The search covers 15 crystals of space group P3m1 that contain carbon and seeks a mean nearest-neighbour distance of 2.226 Å, within 0.020 Å. Each step is one PET-MAD-S 1.6 calculation in UPET 0.3.1.

The table lists the known mean atomic mass of each candidate.

| candidate | mean atomic mass (u) |
|---|---|
| Nb2Mo2As3C | 77 |
| Hf2WCN2 | 97 |
| Nb2Mo2CN3 | 54 |
| Hf2VCN2 | 75 |
| TaAlCN | 58 |
| GeC5 | 22 |
| Sn5PbC6 | 73 |
| NbSi4C5 | 27 |
| TiSi3C4 | 23 |
| SiGe2C | 46 |
| Si9Ge2C | 34 |
| HfTaC | 124 |
| BaZn2TeC | 82 |
| ZrTa2SiC4 | 66 |
| ZrSi7C8 | 24 |

Since earlier results for crystals of space group P3m1 that contain carbon mostly pair a higher mean atomic mass with a larger mean nearest-neighbour distance, the search is guided by the mean atomic mass.

First candidate: TaAlCN, with 1.990 Å. The result is below the target. A higher mean atomic mass is needed, so Hf2WCN2 (97 u) comes next and gives 2.234 Å. That is the crystal we were looking for, found after two runs.